Our aim is to find the biaxial strain in the (11-20) plane at which Ge3N4 (P6_3/m) has a volume per atom of 12.69 Å³, within 0.02 Å³. To this end we carry out a series of HSE06 calculations in VASP. The calculations, however, can be carried out only at 0, +1, +2 and +3 %, so any answer has to come from among these settings.

The first run, at +1 %, gives 12.40 Å³.

So far the result is too low. Physics tells us that stretching a crystal usually gives it more volume, and following that hint we move to +3 %, where the value comes out at 12.68 Å³.

The result therefore lies close enough to the target of 12.69 Å³, and we stop after two runs.